At which strain along [1-100] under uniaxial stress does the density of ZrAl4C4 (P-3m1) reach 3.822 g/cm³, within 0.004 g/cm³? I answer this with r2SCAN calculations in the unnamed plane-wave code. Runs were possible only at -2, -1, 0, +1 and +2 %, so the answer is limited to these settings.

I start at 0 %, which gives 3.864 g/cm³. The last result was too high. Since stretching a crystal usually lowers its density, the target lies toward +2 %, and that run gave 3.820 g/cm³.

It meets the target of 3.822 g/cm³ within the tolerance, so I made no further runs. Interpolating between the runs, I estimate that exactly 3.822 g/cm³ lies at about +1.91 %.